Which pressure gives the wanted Debye temperature for NiAs (NiAs type)

The Debye temperature of NiAs (NiAs type) should come to 327.51 K, within 1.00 K. The question is which pressure achieves this. Runs with PET-OMAD-S in UPET are used to find out. Only 0, 2, 4 and 8 GPa can be used. Other settings are not available for runs.

First run: at 0 GPa, the value is 323.11 K. Run one sat at the edge of the available settings. It came out too low. The remaining candidates all lie on one side. Next is 2 GPa. Its value is 327.89 K. The target is met. The search ends here, after two runs. By interpolation, the setting for exactly 327.51 K is about 1.84 GPa.